Screening crystals that contain bismuth for a target maximum zone-centre phonon frequency without LO shift

This entry searches 12 crystals that contain bismuth for one with a maximum zone-centre phonon frequency without LO shift of 308 cm⁻¹, within 20 cm⁻¹. Each candidate is calculated in turn with PBEsol in the unnamed code.

Earlier calculations already give the mean nearest-neighbour distance for every candidate, as listed here.

```
candidate    structure  mean nearest-neighbour distance (Å)
Bi2SeO2         I4/mmm                                 2.50
ZnSnBiP     I2_12_12_1                                 2.51
AlGaBiAs          P3m1                                 2.55
CaLiBi          P4/nmm                                 3.00
Ga4Bi3Sb          I4mm                                 2.87
BiVO4             Cmmm                                 1.94
AgPtBi2          P-3m1                                 2.82
Sc2BiP        P6_3/mmc                                 2.70
AlGa3Bi3As        Pmm2                                 2.65
Sr2NbBiO6       P4/mmm                                 2.22
CaCuBi          P6_3mc                                 2.82
Ba2TaBiO6         Pmm2                                 2.12
```

The choice here is guided by earlier results for crystals that contain bismuth, where a larger mean nearest-neighbour distance has mostly come with a lower maximum zone-centre phonon frequency without LO shift. The search starts with AlGaBiAs, which gives 341 cm⁻¹. That is above the target. Next comes AlGa3Bi3As, with a larger mean nearest-neighbour distance of 2.65 Å, and it gives 309 cm⁻¹. That is close enough to 308 cm⁻¹, which makes this the crystal the search was after.